We wish to know the biaxial strain in the (11-20) plane at which the band gap of ZnSiN2 (P3m1) comes to 1.93 eV, give or take 0.02 eV. Calculations with HSE06@PBE, carried out in GPAW, will settle the question. The crystal structures had been relaxed beforehand with PBE. The calculations can be carried out only at the following settings: 0, +1, +2 and +3 %.

At 0 % the calculation gives 2.07 eV. The opening run, at an extreme setting, gave too high a value. That leaves settings on a single side. Next is +2 %, with a result of 1.80 eV. From a linear estimate, about +1.0 % should hit the target. The closest available setting is +1 %, and its result is 1.94 eV. We are within the tolerance, so the search is complete.